Question: at which biaxial strain in the (100) plane does the band gap of AlB3N4 (P-4m2) reach 3.161 eV, within 0.010 eV? Answered by calculations with PBE+D3(BJ) in VASP 6.6.1. Only the following settings are open for runs: -2.25, -1.5, -0.75 and 0 %.

Run 1, at −0.75 %, gives 3.229 eV. Result too high, direction unknown from one point. Run at −2.25 % gives 3.072 eV. A straight line through the last two runs reaches the target at about −1.40 %. Nearest available setting −1.5 %: 3.154 eV. Search complete after three runs: −1.5 %, with 3.154 eV.